Which crystal has a Debye temperature of 448 K, within 10 K? There are 10 elemental crystals to choose from. We calculate the Debye temperature for one at a time, with r2SCAN in VASP. Earlier calculations give the volume per atom of each candidate. They are listed below.

| candidate | volume per atom (Å³) |
|---|---|
| Cu (hcp) | 11.498 |
| Pd (P6_3/mmc) | 15.004 |
| Te (R-3) | 36.844 |
| Ge (Pm-3m) | 19.172 |
| Tc (fcc) | 14.238 |
| Rh (P6_3/mmc) | 13.788 |
| Zr (hcp) | 23.503 |
| Pb (hcp) | 30.928 |
| Co (hcp) | 10.577 |
| Fe (bcc) | 11.701 |

What do earlier results tell us? For elemental crystals, the Debye temperature is mostly lower when the volume per atom is larger. We pick candidates with this in mind. For Te, the first candidate, we get 132 K. The value is below the target. The next candidate should have a smaller volume per atom. We take Pd, whose volume per atom is 15.004 Å³. The result is 202 K. The result lies below the target. So we turn to Co, which has a smaller volume per atom of 10.577 Å³. Its value is 447 K. The search ends here, since this crystal is the one we looked for.